Let me now determine at which biaxial strain in its plane the work function of VCrCl6 (single layer) equals 5.823 eV to within 0.005 eV. I calculate it with PBE, running Quantum ESPRESSO 7.5. I should add that the structures themselves were relaxed earlier with PBEsol, not with the method used for these values. Keep in mind that the only settings I am able to compute are 0, +0.75, +1.5 and +3 %.

I begin at 0 %, which gives 5.807 eV. Since the first run sat at the edge of the range and fell short, I can only move in one direction. I take +1.5 % and obtain 5.856 eV.

From a straight line through the two latest points I estimate about +0.49 %. So I run at +0.75 %, the nearest setting available, and find 5.832 eV. I cannot reach 5.823 eV with the settings available. The neighbours 0 % and +0.75 % bracket it without either being within the tolerance. My best choice is +0.75 %, with 5.832 eV, and a straight line between the two results suggests about +0.48 %.